Calculations with PBE in VASP 6.6.1 are used to search 9 films with (10-10) faces for a surface energy of 2.6 J/m², within 0.1 J/m². One candidate is calculated at a time.

Values of the mean nearest-neighbour distance from earlier calculations are available for all candidates and are tabulated below.

\begin{tabular}{lrrr}
\hline
candidate & crystal structure & film & mean nearest-neighbour distance (Å) \\
\hline
AlAs(10-10) & wurtzite & 7.0 Å & 2.4269 \\
Al5GaN6(10-10) & P31m & 14.1 Å & 1.8740 \\
SiPb(10-10) & wurtzite & 7.7 Å & 2.6959 \\
LiPt2Sn(10-10) & P6\_3/mmc & 7.8 Å & 2.6673 \\
Ti2CN(10-10) & R-3m & 5.2 Å & 1.9548 \\
Zr2TiN3(10-10) & P-3m1 & 8.3 Å & 2.0976 \\
CdS(10-10) & wurtzite & 18.2 Å & 2.5323 \\
InAgO2(10-10) & R-3m & 5.8 Å & 2.0531 \\
Mo2N(10-10) & P6\_3/mmc & 9.9 Å & 2.1337 \\
\hline
\end{tabular}

For films with (10-10) faces, earlier results indicate that the surface energy is mostly lower where the mean nearest-neighbour distance is larger. This trend is used to select the next candidate. For LiPt2Sn(10-10), the first candidate, the calculated surface energy is 1.1 J/m². With the result too low, a candidate with a smaller mean nearest-neighbour distance is selected, namely Mo2N(10-10) at 2.1337 Å. It yields 2.6 J/m². This is the crystal that was sought, and the search ends.